### Selecting from crystals with the Heusler structure a crystal with a required Young's modulus

The target is a Young's modulus of 250 GPa, within 10 GPa, among 8 crystals with the Heusler structure. Calculations with r2SCAN in VASP 6.6.1 were done for one candidate at a time.

Values of the mean nearest-neighbour distance from earlier calculations are available for all the candidates and are listed in the table.

```
candidate	mean nearest-neighbour distance (Å)
AlGaNi2	2.4831
MnGaCo2	2.4577
Ni2AgGe	2.5598
ZrGaCo2	2.6094
AlGaCo2	2.4517
MnCo2Si	2.4186
LaAlHg2	3.1663
ZrFe2Sn	2.6843
```

Among crystals with the Heusler structure, previous results show that the Young's modulus is mostly lower where the mean nearest-neighbour distance is larger, so the choice was guided by the mean nearest-neighbour distance.

I began with Ni2AgGe, which gives 28 GPa. The result falls short of the target, so MnCo2Si was chosen for its smaller mean nearest-neighbour distance (2.4186 Å). It gives 327 GPa. Based on a straight line through the last two results, the mean nearest-neighbour distance needed is about 2.4550 Å. The closest remaining candidate is MnGaCo2 (2.4577 Å), giving 254 GPa. As this falls within the tolerance, this crystal is the one sought, and no further crystals were examined.